We want to find, among 10 crystals that contain carbon, one with a density of 4.30 g/cm³ give or take 0.30 g/cm³. Each candidate is calculated in turn using CP2K 2026.2 with PBE. The table below lists the mean atomic mass of each candidate, which is already known.

| candidate | mean atomic mass (u) |
|---|---|
| Hf2Ti2NbC5 (R3m) | 60.6 |
| HfMoC (P3m1) | 95.5 |
| LiPb2C4 (Amm2) | 67.1 |
| Nb3Ru2C2N3 (Amm2) | 54.7 |
| Nb4C3 (R3m) | 58.2 |
| ZrNb3WC5 (R3m) | 61.4 |
| Li3NiC4 (Immm) | 15.9 |
| HfTa2Mo3C6 (Pm) | 75.0 |
| TiVC2 (R-3m) | 30.7 |
| SiC (P6_3mc) | 20.0 |

The search draws on a trend seen in earlier results for crystals that contain carbon: a higher mean atomic mass mostly comes with a higher density.

For Li3NiC4, the first candidate, we get 2.58 g/cm³.

Below target. Going to a higher mean atomic mass, we calculate SiC (20.0 u) and get 3.19 g/cm³.

That is too low, so we move to a crystal with a higher mean atomic mass: TiVC2, at 30.7 u. It gives 5.33 g/cm³.

This is where the search stops. Judging by the results and the guiding rule, a matching crystal would have a mean atomic mass somewhere between 20.0 u and 30.7 u. Among the candidates not yet tried, none lies there. The closest result so far is 5.33 g/cm³, for TiVC2.